The lattice parameter c of SiSn (I-4m2) should come to 2.953 Å, within 0.005 Å. The question is which pressure achieves this. Runs with PBE in the unnamed plane-wave code are used to find out. Settings are fixed in advance. They are 0, 1.5, 3 and 6 GPa, and runs are possible at these only.

The first run is at 0 GPa. It gives 3.048 Å. So far the result is too high. Since pressure usually shortens the lattice parameters, the search moves to 1.5 GPa. That run gives 3.021 Å. The last two runs define a straight line. It meets the target near 5.3 GPa. The run is made at 6 GPa, the nearest setting, and gives 2.954 Å. The target is met. The search ends here, after three runs.